# Search among crystals of space group I-42m for a target band gap

Which of 15 crystals of space group I-42m reaches a band gap of 2.445 eV? A deviation of up to 0.200 eV is accepted. The candidates are calculated one after the other, using PBEsol in VASP.

The following table gives each candidate with its mean atomic mass, known beforehand.

```
candidate	mean atomic mass (u)
LiLaSn2O6	48
La4MnFeCo2Si4	75
Cs6ZnCdCl10	74
GaAl3As4	56
Sc2ZrPbO6	48
ScZr2AuO6	52
BaZrAl2O6	38
Li3NbO4	22
ScGaAg2S4	57
CaCu2GeSe4	69
Mg2AlCuS4	33
Hg4Te3S	152
BaSrZr2O6	50
AlCd2AgTe4	109
ScAl2InN4	34
```

Guide for the search: earlier results for crystals of space group I-42m. In these, the band gap is mostly smaller where the mean atomic mass is higher. Run 1: LiLaSn2O6. Result: 2.174 eV. The last result is too low. A crystal with a lower mean atomic mass is next. This is ScAl2InN4, with a mean atomic mass of 34 u. It gives 2.570 eV. This crystal matches the target of 2.445 eV. The search is complete after two runs.